The question is which pressure brings the lattice parameter a of TaNb3N4 (R-3m) to 3.1156 Å, within 0.0010 Å. Each run uses PET-MAD-S 1.6 in UPET. The search is limited to runs at 0, 2.5, 5 and 7.5 GPa.

At 0 GPa, the result is 3.1255 Å. It is known that pressure usually shortens the lattice parameters. With the current value too high, the next setting is 5 GPa, giving 3.1054 Å. The last two runs, joined by a straight line, point to about 2.5 GPa. 2.5 GPa is the closest available and gives 3.1151 Å. That is close enough to 3.1156 Å, within tolerance, so no further run is made.